Calculations with PBE, performed in VASP 6.6.1, are used to locate the biaxial strain in the (11-20) plane at which AlGaInN3 (P3m1) has a strain normal to the plane of 0.39 %, within 0.08 %. Calculations are available only at the following settings: -1.5, -0.75, +0.75 and +1.5 %.

At +1.5 %, the starting point, the calculation returns −0.75 %.

It is well established that a crystal that is stretched in a plane usually gets thinner across it. As the current result was too low, the setting −0.75 % was the sensible next choice, and it returned 0.41 %. With this result inside the tolerance, the search is complete after two runs.